Locating the pressure at which AlGa5AsP5 (Cm) attains a required lattice parameter b

This section describes a search for the pressure at which the calculated lattice parameter b of AlGa5AsP5 (Cm) equals 3.815 Å within 0.001 Å. All runs used LDA as implemented in VASP. Runs are available at 0, 0.5, 1 and 1.5 GPa and at no other settings.

Starting at 0 GPa, we obtain 3.832 Å.

The value obtained so far is too high. Since pressure usually shortens the lattice parameters, the next run was made at 1 GPa, which gives 3.815 Å.

This meets the target within the tolerance, and the search is therefore complete.